Screening crystals that contain indium for a target volume per atom

To find which of 11 crystals that contain indium has a volume per atom of 15.110 Å³ within 0.700 Å³, candidates are calculated one at a time with PBE in VASP. The mean atomic mass of each candidate is already known and is listed below:

```
candidate    structure  mean atomic mass (u)
Ga2InAsP2         P4mm                 65.19
In6Ni5Ag          Pmmm                 90.85
NbV2In            Ama2                 77.40
Al3In3B2N8        P3m1                 34.94
Al4InN5            R3m                 29.28
Ga2In2Sb3P          C2                 95.67
Sm3In3CoPt2        P-6                138.29
Sc3AlInN5           Cm                 34.67
In5AsP4            I-4                 77.29
Ba2NbInO6       P4/mmm                 57.84
AgInTe2        P-42_1m                119.47
```

Earlier results for crystals that contain indium show that those with a higher mean atomic mass mostly have a larger volume per atom. This guides the choice of the next candidate.

1. The calculation for Sc3AlInN5, the first candidate, gives 11.262 Å³.
2. Too low, so Ba2NbInO6 is tried next, with a higher mean atomic mass of 57.84 u. Its result is 14.910 Å³.

This is the crystal the search was looking for, found after two runs.